### Search over thickness of a film with (10-10) faces for a chosen work function of ScHfSi (P6_3/mmc)

A work function of 3.10 eV, within 0.02 eV, is targeted for ScHfSi (P6_3/mmc) by varying the thickness of a film with (10-10) faces. All runs were made in Quantum ESPRESSO 7.5 with PBEsol. Apart from 4, 8.1, 12.1 and 16.1 Å, no settings are accessible to the runs.

The initial run was done at 16.1 Å and yields 3.46 eV. 8.1 Å was taken next, giving 3.31 eV. This follows because the first run, made at an extreme setting, was too high, so only settings on one side were left. The last step went the right way but not far enough, so 4 Å is tried next. It gives 3.10 eV. That lies within the tolerance, and no further runs were needed.